This search looks among 11 films that contain lithium for one whose ionisation energy is 7.58 eV within 0.10 eV, calculating candidates one by one with PBEsol in VASP 6.6.1.

The candidates and their band gaps, known from earlier calculations, are listed below.

```
candidate         crystal structure                   film  band gap (eV)
LiNbO3(11-20)                   R-3                  7.8 Å           3.72
LiGaO2(11-20)                  R-3m                  7.3 Å           2.45
Li2Te(311)             antifluorite                 11.8 Å           2.13
CaLiP(10-10)                  P-62m                 12.0 Å           0.98
BaLiGaP2(100)                 I-4m2                  4.0 Å           0.87
LiCl(110)                 rock salt                  3.6 Å           5.25
LiLaSb2(100)                 P4/nmm                  6.5 Å           0.45
LiInO2(001)                I4_1/amd                  9.3 Å           1.11
Li2BrF(11-20)                     –  8 Å, F at the surface           4.87
Li3Al3H2F10(110)                  –  9 Å, H at the surface           5.54
LiSbBr2F2(100)               Pmn2_1                  5.9 Å           2.24
```

Since earlier results for films that contain lithium show a larger band gap mostly accompanying a higher ionisation energy, the search among them relied on this tendency. Starting with LiLaSb2(100), the calculated ionisation energy is 3.31 eV. With the result too low, the search moves to Li3Al3H2F10(110), whose band gap of 5.54 eV is larger, and obtains 7.53 eV. This is the crystal that was sought, and the search ends here.